Which of 9 crystals of space group Imm2 that contain nitrogen has a lattice parameter a of 3.214 Å, within 0.020 Å? The lattice parameter a is calculated with PBE+D3(BJ) in the unnamed code, one candidate at a time.

The mean atomic mass of each candidate is already known and is listed below.

| candidate | mean atomic mass (u) |
|---|---|
| ScB3N4 | 16.7 |
| InB3P2N2 | 29.7 |
| Ga3AlN4 | 36.5 |
| AlIn3N4 | 53.4 |
| Al2B2P3N | 22.8 |
| AlB3N4 | 14.4 |
| AlB3P2N2 | 18.7 |
| AlBN2 | 16.5 |
| GaB3P2N2 | 24.0 |

The choice of candidate rests on a trend from earlier results for crystals of space group Imm2 that contain nitrogen. Those with a higher mean atomic mass mostly show a larger lattice parameter a.

We start with AlB3N4 and obtain 2.639 Å.

This is too low, so the next candidate has a higher mean atomic mass: Ga3AlN4, at 36.5 u. It gives 3.201 Å.

That meets the tolerance. The search ends here after two runs.